## Search over biaxial strain in the (110) plane for a target volume per atom of AlAs (zinc blende)

The question addressed was at what biaxial strain in the (110) plane the volume per atom of AlAs (zinc blende) would be 22.60 Å³, with a tolerance of 0.04 Å³. It was answered by a series of PBEsol calculations in ABINIT. No settings other than -2.4, -1.6, -0.8 and 0 % could be used for the runs.

A first calculation was carried out at 0 % and gave 22.84 Å³.

The current value was too high, and because stretching a crystal usually gives it more volume, the search turned to the side this implied. At −0.8 % the result was 22.59 Å³.

The value was within the tolerance, so the search concluded after two runs.